**Progress on a search of crystals of space group Imma by longitudinal speed of sound**

Which of the 9 crystals of space group Imma reaches a longitudinal speed of sound of 7.0 km/s, within 0.1 km/s? We answer this by calculating candidates one at a time with PBE in the unnamed plane-wave code.

Earlier calculations already give the mean nearest-neighbour distance for every candidate. These values are collected here.

```
candidate,mean nearest-neighbour distance (Å)
La2ZrHfO7,2.17
YAlO3,1.97
Cd2AgCCl,2.46
SnSeS,2.66
ZnCdSiS4,2.38
MgGa2O4,1.93
In2SiGeO7,1.91
CrAlCdS4,2.44
Mg2SnO4,2.04
```

Within crystals of space group Imma, earlier results link a larger mean nearest-neighbour distance to a lower longitudinal speed of sound in most cases. This relation shapes the choice of candidates.

1. The search begins with La2ZrHfO7, with a longitudinal speed of sound of 6.3 km/s.
2. This falls short of the target. A candidate with a smaller mean nearest-neighbour distance is needed, and Mg2SnO4, with a mean nearest-neighbour distance of 2.04 Å, gives 6.9 km/s.

This is within the tolerance, so this crystal is the one sought.